Which biaxial strain in the (001) plane gives NbMoN2 (Pmm2) a density of 8.524 g/cm³, within 0.030 g/cm³? To find out, we calculate the density with optB88-vdW in VASP at several settings. We can carry out runs at -3.6, -2.4, -1.2 and 0 % and at no other settings.

At -2.4 %, the starting point, the result is 8.723 g/cm³. So far the value is too high. Physics gives a clear hint here: stretching a crystal usually lowers its density. Following that hint, we move to 0 % and obtain 8.437 g/cm³. A straight line through the last two runs reaches the target at about -0.7 %. The nearest setting available is -1.2 %, which gives 8.580 g/cm³. The target of 8.524 g/cm³ lies between the results for -1.2 % and 0 %, two neighbouring settings, but neither result is within the tolerance. The closer of the two is -1.2 %, with 8.580 g/cm³. A straight line between the two results reaches the target at about -0.7 %.